The task is to find, among 8 crystals that contain vanadium, a crystal with a density of 9.658 g/cm³ give or take 0.200 g/cm³. We work through the candidates one by one, using MACE-MPA-0 in MACE 0.3.16. The following table gives the known mean atomic mass for every candidate.

<table>
<tr><th>candidate</th><th>mean atomic mass (u)</th></tr>
<tr><td>Ta5V5N12 (P321)</td><td>60</td></tr>
<tr><td>VWGe4 (F222)</td><td>88</td></tr>
<tr><td>TaVBe2B2 (P-6m2)</td><td>45</td></tr>
<tr><td>VCr3Si4 (R3)</td><td>40</td></tr>
<tr><td>ZrHf2VO8 (C2/m)</td><td>52</td></tr>
<tr><td>VAlC2 (P3m1)</td><td>25</td></tr>
<tr><td>Nb2V2CN3 (Imm2)</td><td>43</td></tr>
<tr><td>VInO4 (I4_1/a)</td><td>38</td></tr>
</table>

Among crystals that contain vanadium, a higher mean atomic mass usually goes with a higher density, according to earlier results. This helps us decide which candidate to try next.

Starting with VInO4, we find a density of 5.551 g/cm³. That is too low, so next we take a crystal with a higher mean atomic mass: Ta5V5N12, whose mean atomic mass is 60 u. It gives 9.774 g/cm³. This is the crystal we were looking for.